**Setting biaxial strain in the (111) plane to reach a chosen minimum direct gap in BP (zinc blende)**

The aim is to find the biaxial strain in the (111) plane at which BP (zinc blende) attains a minimum direct gap of 2.997 eV (tolerance 0.030 eV). Calculations with PBEsol+D3(BJ) in GPAW 26.7.0 are used to answer this. Calculations are available only at the following settings: -3.6, -2.4, -1.2 and 0 %.

The search begins at 0 %, which gives 3.414 eV. An extreme setting was used for the first run, and the resulting value exceeded the target. The remaining settings all lie on one side of it. Of these, -1.2 % came next and gave 3.221 eV. A linear estimate from the last two results places the target near -2.6 %. At -2.4 %, the closest setting available, the value is 2.995 eV. With this result inside the tolerance, the search stops.